Li2BrCl (P4/mmm): finding the thickness of a film with (110) faces that gives the wanted electron affinity

The task: find the thickness of a film with (110) faces at which Li2BrCl (P4/mmm) has an electron affinity of 1.403 eV, within 0.004 eV. We use PBEsol in GPAW 26.7.0 for each run. The geometry of each crystal was relaxed earlier, using PBE. Keep the available settings in mind. They are 5.3, 10.7, 16 and 21.4 Å, and nothing in between.

Our first setting is 21.4 Å. It gives 1.413 eV. The first run sat at one end of the settings, and the value was too high. There is nowhere to go but the other way. So the next run uses 10.7 Å, which gives 1.377 eV. The target lies between the results at 10.7 Å and 21.4 Å. So the next run is at 16 Å, between the two. It gives 1.403 eV. Good, that is within the tolerance. No more runs are needed.

Below is a list of every run just described, kept in the order they were carried out.

```
thickness (Å)  electron affinity (eV)
21.4                            1.413
10.7                            1.377
16                              1.403
```